**Looking through crystals of three elements for the target maximum zone-centre phonon frequency without LO shift**

Goal: find which of 12 crystals of three elements has a maximum zone-centre phonon frequency without LO shift of 297.66 cm⁻¹, within 20.00 cm⁻¹. We calculate the maximum zone-centre phonon frequency without LO shift one candidate at a time with r2SCAN+D3(BJ)-ATM in the unnamed plane-wave code. Earlier calculations give the volume per atom for each candidate, listed in the table below.

| candidate | structure | volume per atom (Å³) |
|---|---|---|
| Cd4SeS3 | P3m1 | 25.9 |
| NbMoS4 | P-6m2 | 18.9 |
| MgTiO3 | P4mm | 12.3 |
| Ga5InP6 | Cm | 20.9 |
| Au2BrF | I4_1md | 22.2 |
| ZrTi3O8 | Cmmm | 10.9 |
| MgSiAs2 | I-42d | 23.1 |
| YNbO4 | P-4m2 | 11.4 |
| Zn2SeS | P3m1 | 20.9 |
| Sr2TiO4 | I4/mmm | 13.5 |
| Al3InN4 | P3m1 | 11.5 |
| TaPO4 | Cmcm | 10.9 |

Among crystals of three elements, a larger volume per atom mostly goes with a lower maximum zone-centre phonon frequency without LO shift, according to earlier results. The search uses this to pick candidates. Starting candidate YNbO4. Result: 664.12 cm⁻¹. Above target, so a larger volume per atom is next: Ga5InP6 (20.9 Å³) gives 390.57 cm⁻¹. A straight line through the last two results puts the target at a volume per atom of about 24.1 Å³. Of the candidates left, MgSiAs2 comes nearest (23.1 Å³) and gives 397.82 cm⁻¹. The value for MgSiAs2 drifts away from the target. The volume per atom guides the search only in part, and we proceed. We need a lower value and turn to Cd4SeS3, with a larger volume per atom of 25.9 Å³. It returns 297.40 cm⁻¹. The result meets the target of 297.66 cm⁻¹, so this crystal is the answer.